# Which of the films with (110) faces has the ionisation energy we want

Which of these 10 films with (110) faces has an ionisation energy of 4.81 eV, within 0.06 eV? We find out by calculating ionisation energy for one candidate after another with RPBE in PySCF. The atomic positions and cells were relaxed with PBEsol first. Here is the band gap of each candidate, from earlier calculations:

```
candidate     crystal structure                    film  band gap (eV)
EuS(110)              rock salt                   4.0 Å            1.2
LiI(110)              rock salt                   4.2 Å            4.0
Cs3I2Br(110)             P4/mmm                   9.4 Å            3.7
AlSb(110)           zinc blende                  13.1 Å            0.7
LiAgCl2(110)             P4/mmm                  13.3 Å            1.4
Zn2TeSe(110)                  –  8 Å, Te at the surface            1.9
In2SbP(110)                   –  8 Å, Sb at the surface            0.6
InP(110)                      –   8 Å, P at the surface            1.4
CdSe(110)           zinc blende                  12.9 Å            1.4
ZnSe(110)                     –  8 Å, Se at the surface            2.2
```

Earlier results for films with (110) faces show that those with a larger band gap mostly have a higher ionisation energy. We can use that to guide the choice. We start with ZnSe(110), and its ionisation energy comes out at 5.54 eV. Since the result is above the target, we pick EuS(110) with its smaller band gap of 1.2 eV. That gives 2.84 eV. Fitting a straight line through the last two results, we'd want a band gap of roughly 1.9 eV. Zn2TeSe(110) comes closest among the rest at 1.9 eV. It gives 4.91 eV. Too high. Next is LiAgCl2(110), whose band gap is smaller at 1.4 eV, and it gives 4.79 eV. So this is the crystal we were looking for.